This section searches 8 crystals of four elements for one whose effective electron mass equals 0.16 mₑ, allowing a deviation of 0.01 mₑ. Each candidate is calculated separately in the unnamed code with r2SCAN.

The band gap of each candidate is known from earlier calculations and is listed in the following table.

| candidate | band gap (eV) |
|---|---|
| Mg2AlInO5 (P6_3/mmc) | 3.3 |
| AlGa5As2P4 (P3m1) | 0.7 |
| LuYIn2O6 (Imm2) | 2.7 |
| YAlInN3 (Cm) | 2.5 |
| Zn3Cd3Se2S4 (P3m1) | 1.7 |
| Al2Ag2TeSe3 (C2) | 1.7 |
| MgPb2Te2Se (I4/mmm) | 1.0 |
| KLaSn2O6 (Pmm2) | 2.3 |

Earlier results for crystals of four elements show that those with a larger band gap mostly also have a larger effective electron mass. This tendency guides the choice of candidates here.

The calculation for KLaSn2O6, taken first, gives 0.24 mₑ. This value is too high, so a crystal with a smaller band gap is considered next: Zn3Cd3Se2S4, whose band gap is 1.7 eV. It gives 0.15 mₑ. With this result, the crystal sought has been found, the target of 0.16 mₑ having been met after two runs.